Calculations with PBEsol in VASP determine at which biaxial strain in the (100) plane the minimum optical phonon frequency of Mg3ZnO4 (Pmmm) reaches 139.68 cm⁻¹, to within 0.80 cm⁻¹. No setting other than -1, 0, +1 and +2 % can be run.

Starting at 0 %, the value is 150.60 cm⁻¹. The value lies above the target. With one point the direction is unknown, so a second run follows at -1 %, giving 155.21 cm⁻¹. Drawing a straight line through the last two points puts the target near +2.4 %. At +2 %, the nearest available setting, the value is 140.06 cm⁻¹. The value falls within the tolerance, and no further runs are needed.

For reference, the full set of runs follows in chronological order.

| strain (%) | min. optical phonon at Γ (cm⁻¹) |
|---|---|
| 0 | 150.60 |
| -1 | 155.21 |
| 2 | 140.06 |